For Li2O (antifluorite), we searched for the biaxial strain in the (111) plane yielding a minimum direct gap of 6.533 eV within 0.020 eV, with each run calculated at the r2SCAN level in VASP. Runs can be carried out only at -1.2, 0, +1.2 and +2.4 %, with no intermediate settings.

The first run, at 0 %, gives 6.409 eV. Being too low, this value called for a second run to establish the direction, and at +1.2 % we find 6.215 eV. The linear estimate based on the last two runs is about -0.8 %, and the closest setting that can be used, -1.2 %, gives 6.524 eV. This value is within the tolerance, so the search ends after three runs.